## Finding the pressure at which Ba2NbBiO6 (Amm2) reaches a target lattice parameter c

Calculations with MACE-MPA-0 in MACE determine at which pressure the lattice parameter c of Ba2NbBiO6 (Amm2) reaches 6.33 Å within 0.01 Å. Runs exist for 0, 2.5, 5 and 7.5 GPa and for no other setting.

We start at 0 GPa, which gives 6.45 Å. The result is too high. It is known that pressure usually shortens the lattice parameters, which points to 2.5 GPa. The run at 2.5 GPa gives 6.34 Å. With 6.34 Å at 2.5 GPa, the target of 6.33 Å is reached after two runs.